Selecting from crystals that contain hafnium by effective electron mass

From a set of 11 crystals that contain hafnium, a crystal with an effective electron mass of 0.971 mₑ, within 0.040 mₑ, is to be found. For this, GLLB-SC calculations in GPAW are carried out on one candidate after another. The underlying structures are those obtained from an earlier relaxation with PBEsol. Earlier calculations provide the minimum direct gap for every candidate. These values are given in the following table.

| candidate | minimum direct gap (eV) |
|---|---|
| ZrHfSi2O8 (I-4m2) | 8.7 |
| HfGe3O8 (Immm) | 3.6 |
| HfC (zinc blende) | 1.1 |
| HfTiPb2O6 (R3m) | 4.4 |
| HfPtSi (half-Heusler) | 2.6 |
| HfSnO4 (Pmc2_1) | 5.4 |
| HfSiGe2O8 (Cmmm) | 4.5 |
| K2MgHfO4 (C2/m) | 7.1 |
| ZrHfO4 (Pmmn) | 7.4 |
| HfO2 (P4_2/nmc) | 7.9 |
| HfSnS4 (I-4) | 3.1 |

Earlier results for crystals that contain hafnium show that those with a larger minimum direct gap mostly have a larger effective electron mass. This guides the choice of candidates.

1. The search starts with HfSiGe2O8, for which the calculation gives 0.372 mₑ.
2. The result lies below the target. Moving to a larger minimum direct gap, the next candidate is K2MgHfO4 (7.1 eV), which gives 0.978 mₑ.

This crystal is therefore the one sought, and the search ends here.